## Thickness of a film with (10-10) faces and the minimum direct gap of AlP (wurtzite): locating a target value

We want the minimum direct gap of AlP (wurtzite) to be 1.925 eV, within 0.001 eV. The question is which thickness of a film with (10-10) faces gives this. Calculations with PBE+D3(BJ) in SIESTA answer it. The atomic positions and cells had already been relaxed with PBEsol. Calculations are available only at 6.7, 10, 13.4 and 16.7 Å.

The first run is at 10 Å. It gives 1.939 eV. This is too high. One run does not show which way to go. So a second run is made at 16.7 Å. It gives 1.923 eV.

Now the target is bracketed by 10 Å and 16.7 Å. A run at 13.4 Å gives 1.925 eV. This value is close enough to the target of 1.925 eV. The search stops here.